**Locating a target volume per atom among crystals of space group P6/mmm that contain oxygen**

Among 16 crystals of space group P6/mmm that contain oxygen, the search is for one with a volume per atom of 17.3 Å³ within 0.8 Å³, using PBE calculations in VASP, one candidate at a time.

Known in advance, the mean atomic mass of the candidates is shown below.

```
candidate    mean atomic mass (u)
BiSb3O2                       101
SnO                            67
Nb2SiO3                        44
Zn3SnO3                        52
NbSiO4                         31
CdSn2O3                        66
Ga2Ge3O                        62
Ta3Au2AsO13                    64
GdY2O2                         73
SmO3                           50
La3HfO                        122
La3O                          108
Ti2BeO3                        25
InO                            65
La2ZrO3                        70
Ge2Te3O                        91
```

The choice draws on earlier results for crystals of space group P6/mmm that contain oxygen: those with a higher mean atomic mass mostly show a larger volume per atom. The search opens with La3HfO, which gives 29.9 Å³. Since the result is above the target, the next candidate has a lower mean atomic mass. The choice is GdY2O2 (73 u), which gives 31.1 Å³. The result for GdY2O2 moved away from the target, against the rule of thumb, so the mean atomic mass is not all that counts. The search continues. With the result too high, NbSiO4 is chosen for its lower mean atomic mass of 31 u. It yields 9.6 Å³. The last two results, joined by a straight line, point to a mean atomic mass near 46 u. Next is Nb2SiO3, whose mean atomic mass of 44 u is closest, and it gives 12.0 Å³. Drawing a straight line through the two latest results gives a mean atomic mass of about 73 u. Among the remaining crystals, La2ZrO3 (70 u) is nearest, with a result of 28.6 Å³. According to a straight line through the last two points, a mean atomic mass of about 52 u should meet the target. The closest remaining choice, Zn3SnO3 at 52 u, gives 16.7 Å³. This meets the target: Zn3SnO3 gives 16.7 Å³, after six runs in all.